Calculations with PBEsol in the unnamed code are used to find the uniaxial strain along x at which the pressure of Sc (hcp) comes to 1.5 GPa, within 0.1 GPa. The runs are limited to -3, -2.5, -2, -1.5, -1, -0.5, +0.5, +1.5, +2 and +2.5 %, and no other settings can be calculated.

A first run was made at −1.5 %, giving 0.9 GPa. It is known that stretching a crystal lowers the pressure in it. As the current value is too low, −3 % is chosen for the next run, and a value of 1.9 GPa is obtained. A linear estimate from the last two runs places the target near −2.40 %. The closest available setting is −2.5 %, where 1.5 GPa was obtained. The value is accepted, since it falls within the tolerance of the target. The search ends after three runs.